To find the biaxial strain in the (0001) plane giving PtSnS4 (P3m1) a band gap of 0.67 eV (tolerance 0.01 eV), a series of LDA calculations was carried out in FLEUR. All structures used here had previously been relaxed with rev-vdW-DF2. Runs can be carried out at -3, -2, -1 and 0 %, and nowhere in between.

At 0 %, the first calculation gives 0.59 eV. A value below the target from the first run, taken at an end of the range, leaves only one direction open. Next in that direction is −1 %, with a result of 0.67 eV. As this is within the tolerance around the target, the search ends.